## Search over biaxial strain in the (001) plane for a prescribed maximum zone-centre phonon frequency without LO shift in AgO (P4_2/mmc)

Target: a maximum zone-centre phonon frequency without LO shift of 461.55 cm⁻¹ (tolerance 0.50 cm⁻¹) for AgO (P4_2/mmc), adjusted through the biaxial strain in the (001) plane. Method: r2SCAN, VASP 6.6.1. Within this data set, the setting takes the values -0.75, 0, +0.75 and +1.5 % only.

At 0 %, the first calculation yields 469.10 cm⁻¹. The value is too high. To determine the direction of change, a second run at +0.75 % was made, which gives 465.71 cm⁻¹.

The last two results, connected by a straight line, meet the target at about +1.67 %. At +1.5 %, the closest available setting, the result is 461.89 cm⁻¹. The result agrees with the target of 461.55 cm⁻¹ within the tolerance, so no further runs were made.